**Which of the crystals that contain aluminium has the wanted minimum direct gap**

To find a crystal with a minimum direct gap of 1.449 eV, within 0.080 eV, among 9 crystals that contain aluminium, we calculate the minimum direct gap of the candidates one by one, with HSE06 in the unnamed code. The crystal structures were relaxed beforehand with PBEsol. Each candidate's mean atomic mass is known in advance. Here they are.

```
candidate    structure  mean atomic mass (u)
InAlSb2           P3m1                    96
Al2GaInO6           Cm                    33
AlGaInAs3         Imm2                    73
SrTiAl2O6        I-42m                    29
Al2Ga3As5          R3m                    64
Al2GaInSe6          Cm                    71
Al2GaInS6           Cm                    43
Sc5AlN6           C2/m                    28
Al2Ga2SbAs3       Amm2                    67
```

For crystals that contain aluminium, earlier results suggest that where the mean atomic mass is higher, the minimum direct gap is mostly smaller. That points us toward the next candidate. For Al2Ga3As5, the first candidate, the minimum direct gap is 1.777 eV. We are above the target, so we move to a higher mean atomic mass and take Al2GaInSe6 (71 u). The result is 1.412 eV. So this is the crystal in question, and no further candidates need to be checked.